Finding a crystal with a set mean nearest-neighbour distance among crystals of three elements

Candidates: 13 crystals of three elements. Target mean nearest-neighbour distance: 2.00 Å, within 0.03 Å. Method: rev-vdW-DF2 in VASP 6.6.1, one candidate at a time.

The table below gives the known mean atomic mass of each candidate.

```
candidate         mean atomic mass (u)
CuPbO2 (P4/nmm)                  75.69
V2InN (P6_3/mmc)                 57.68
CdPb3O4 (P4mm)                   99.75
ScBN2 (Cmm2)                     20.95
Mo4Te7Se (Pm)                   113.00
MgGeO3 (P4mm)                    28.99
ZnSnSe2 (R3m)                    85.51
GaCCl (P-3m1)                    39.06
GeSn2C3 (P3m1)                   57.68
GaIn3S4 (P3m1)                   67.80
Sc2Te2S (R-3m)                   75.43
TaPbC2 (P3m1)                   103.04
ZnSnS2 (P4mm)                    62.05
```

Among crystals of three elements, a higher mean atomic mass mostly goes with a larger mean nearest-neighbour distance. Earlier results show this. The choice of candidate follows it.

First up: V2InN, with a calculated mean nearest-neighbour distance of 2.23 Å.

The value lies above the target. A candidate with a lower mean atomic mass is needed. GaCCl, at 39.06 u, gives 2.01 Å.

This crystal fits the requirement. No further candidates are needed.